**Finding the right maximum zone-centre phonon frequency without LO shift among crystals that contain magnesium**

The goal was to find, among 11 crystals that contain magnesium, a crystal with a maximum zone-centre phonon frequency without LO shift of 219 cm⁻¹, give or take 20 cm⁻¹. Candidates were calculated one by one with rev-vdW-DF2 in VASP. Below are the candidates together with their mean nearest-neighbour distance, as found in earlier calculations.

```
candidate           mean nearest-neighbour distance (Å)
MgPb2S3 (P-3m1)                                   2.813
MgPbO2 (P4mm)                                     2.105
LuMg (CsCl type)                                  3.196
MgGeO2 (P4mm)                                     2.005
MgSnO3 (R3m)                                      2.032
MgTiSe3 (P4mm)                                    2.461
MgIn2H8 (P-3m1)                                   1.785
SrMgI4 (R-3m)                                     2.995
MgTe (zinc blende)                                2.801
MgAl2Se4 (R-3m)                                   2.412
MgSnS2 (P4mm)                                     2.552
```

For crystals that contain magnesium, earlier results suggested that a larger mean nearest-neighbour distance usually meant a lower maximum zone-centre phonon frequency without LO shift, so the search followed that lead.

The first candidate was MgSnO3, with a maximum zone-centre phonon frequency without LO shift of 693 cm⁻¹. With the result too high, the next pick was MgTiSe3, whose mean nearest-neighbour distance was larger at 2.461 Å. It gave 401 cm⁻¹. The last two points, on a straight line, placed the target at a mean nearest-neighbour distance of about 2.728 Å. Among those left, MgTe with 2.801 Å came closest. Its result was 233 cm⁻¹. With that result, the search had found its crystal after three runs.